**Exercise: a search through crystals of space group I-42m for a chosen Young's modulus**

Which of 12 crystals of space group I-42m has a Young's modulus of 39.37 GPa, within 2.00 GPa? We calculate the Young's modulus with SevenNet-0 in SevenNet, one candidate at a time.

Earlier calculations give the formation energy of each candidate, listed in the table below.

```
candidate	formation energy (eV/atom)
HfZnCu2S4	-0.77
ZrZnCu2Se4	-0.62
ZnAg2PbS4	-0.26
MgZn2CdO4	-1.64
Zn2InAgSe4	-0.56
Mg2GaCuS4	-0.98
Ag2HgSiTe4	-0.13
Zn2GaAgS4	-0.65
Zn2InAgS4	-0.61
Ag2HgGeSe4	-0.22
Al2GaInSb4	-0.16
ZnAg2GeS4	-0.37
```

Earlier results for crystals of space group I-42m show that those with a higher formation energy mostly have a lower Young's modulus. We use this to guide the choice.

Our first run is for MgZn2CdO4, which gives 95.07 GPa. Too high. Next is Zn2InAgSe4, whose formation energy is higher, at -0.56 eV/atom. Its result is 38.39 GPa. That meets the target of 39.37 GPa within the tolerance, so this is the crystal we wanted.